Finding the biaxial strain in the (11-20) plane that gives NbMoSiC (R3m) the wanted density

The task was to determine the biaxial strain in the (11-20) plane that brings the density of NbMoSiC (R3m) to 7.036 g/cm³ within 0.009 g/cm³. I used r2SCAN in VASP 6.6.1 for this. The calculations can only be carried out at -3.6, -2.4, -1.2 and 0 %, so the answer is limited to these settings.

The first run, at 0 %, gave 6.974 g/cm³.
It is known that stretching a crystal usually lowers its density. As the value was too low, the next run used −2.4 %, and the result was 7.100 g/cm³.
A linear estimate based on the last two runs gives about −1.2 %, so I took the nearest available setting, −1.2 %. It gave 7.036 g/cm³.
As this is within the tolerance, no further runs were needed. The search took three runs in total.